Calculations with PBE+D4 in CP2K, carried out for one candidate at a time, are used to find which of 10 crystals of space group I-4m2 has a band gap of 1.338 eV within 0.050 eV. The candidates and their previously known mean atomic mass are as follows.

| candidate | mean atomic mass (u) |
|---|---|
| MgZn2O3 | 34 |
| Ga3SbAs2 | 80 |
| Zn2HgSe2S | 87 |
| In3AsP2 | 80 |
| Zn8Te4SeS3 | 76 |
| In3SbAs2 | 103 |
| AlGa2As2N | 55 |
| Ga3AsP2 | 58 |
| Al3AsP2 | 36 |
| Zn2CdSe3 | 80 |

The choice of candidates rests on a trend seen in earlier results for crystals of space group I-4m2, where a higher mean atomic mass mostly comes with a smaller band gap.

Calculated first, AlGa2As2N has a band gap of 0.000 eV.

This is too low, so a crystal with a lower mean atomic mass is taken next: MgZn2O3, whose mean atomic mass is 34 u. It gives 1.362 eV.

This crystal thus meets the target of 1.338 eV within the tolerance and ends the search after two runs.